Using r2SCAN in VASP, I went through 11 crystals that contain germanium one at a time to find one with a minimum direct gap of 3.61 eV, allowing 0.20 eV. Values of formation energy for all candidates were available from earlier calculations, as follows:

| candidate | structure | formation energy (eV/atom) |
|---|---|---|
| Ca3GeS | Imma | -1.26 |
| Ru2Ge3 | P-4c2 | -0.33 |
| Ca2GeO4 | Pbam | -2.71 |
| In2SiGeO7 | Cm | -2.20 |
| CsGeI3 | R3m | -1.08 |
| Si3Ge | R3m | 0.01 |
| Zr2Hf4SiGeO16 | P-4m2 | -3.33 |
| TaAlSiGeO8 | I-4m2 | -2.71 |
| SrGeTeS6 | P312 | -0.47 |
| Ge3SnO8 | P2 | -1.82 |
| Ge2BiSbS5 | Cm | -0.24 |

I relied on a trend seen in earlier results for crystals that contain germanium: a higher formation energy mostly came with a smaller minimum direct gap. The first candidate was In2SiGeO7, and its minimum direct gap came out as 3.15 eV. That was too low, so I took a crystal with a lower formation energy next: Ca2GeO4, with a formation energy of -2.71 eV/atom. It gave 3.54 eV. That was within the tolerance of the target, so this crystal was the one I was looking for.